The density of TiN (rock salt) depends on the pressure. We seek the setting that gives 5.580 g/cm³, within 0.010 g/cm³, using calculations with PBEsol in Quantum ESPRESSO. The search is restricted to the settings at which runs can be performed, namely 0, 3, 6 and 12 GPa.

The first run, at 0 GPa, gives 5.529 g/cm³. We know from physics that pressure raises the density. With the present value too low, the appropriate next setting is 6 GPa, and the calculation there gives 5.636 g/cm³. A linear estimate from the last two results places the target near 2.9 GPa. We therefore run at 3 GPa, the nearest setting available, and obtain 5.583 g/cm³. This meets the target: at 3 GPa the value is 5.583 g/cm³, which agrees with 5.580 g/cm³ within the tolerance. In all, three runs were needed.